# Screening crystals that contain niobium for a chosen value of minimum direct gap

I want to find which of 15 crystals that contain niobium has a minimum direct gap of 2.70 eV, within 0.07 eV. I calculate the minimum direct gap one candidate at a time with WC in GPAW.

From earlier calculations I already have the mean nearest-neighbour distance for every candidate, listed below.

```
candidate,structure,mean nearest-neighbour distance (Å)
CsNbO3,P4mm,2.098
KNbO3,cubic perovskite,2.155
KNbO3,P4mm,2.083
K2TaNbO6,P4/mmm,2.155
NaNbO3,cubic perovskite,2.132
Li2NbVO6,R3,1.842
NbRhGe,half-Heusler,2.563
NbRhPb,half-Heusler,2.694
NbRhSi,half-Heusler,2.537
Cs2TaNbO6,P4/mmm,2.217
Li2TaNbO6,R3,1.930
RbNbO3,cubic perovskite,2.177
NaNbO3,P4mm,2.024
NbRhSn,half-Heusler,2.657
Li2NbBiO6,R3,1.979
```

The choice is guided by earlier results for crystals that contain niobium, where a larger mean nearest-neighbour distance has mostly come with a smaller minimum direct gap.

The first candidate is NbRhPb, and its minimum direct gap comes out as 1.01 eV. The value falls short, so the next candidate is NaNbO3 (cubic perovskite), with the smaller mean nearest-neighbour distance of 2.132 Å. I get 2.39 eV. The last two results define a straight line that reaches the target at a mean nearest-neighbour distance of about 2.006 Å. Of the candidates not yet calculated, NaNbO3 (P4mm) (2.024 Å) is closest, and its result is 2.58 eV. Drawing a straight line through the two most recent results, the target corresponds to a mean nearest-neighbour distance of roughly 1.956 Å. Of the candidates left, Li2NbBiO6 (1.979 Å) is nearest, and its result is 1.79 eV. Against the rule of thumb, Li2NbBiO6 takes the value further from the target. So the mean nearest-neighbour distance is not the only factor, and the search continues. To bring the value up I go to a smaller mean nearest-neighbour distance: Li2NbVO6 at 1.842 Å gives 2.70 eV. The result is close enough to 2.70 eV, which makes this the crystal I was after.